The question here is what strain along [100] under uniaxial stress brings the volume per atom of Rb2Sn2O5 (P4/mmm) to 16.935 Å³, to within 0.008 Å³. Calculations with SevenNet-0 in SevenNet answer it. The runs are limited to the following settings: -2.4, -1.2, 0, +1.2 and +2.4 %.

Starting point 0 %, result 16.964 Å³. Stretching a crystal usually gives it more volume. Given that the value is too high, -1.2 % is the sensible next setting, and it gives 16.937 Å³. This one is inside the tolerance, and the search ends with two runs.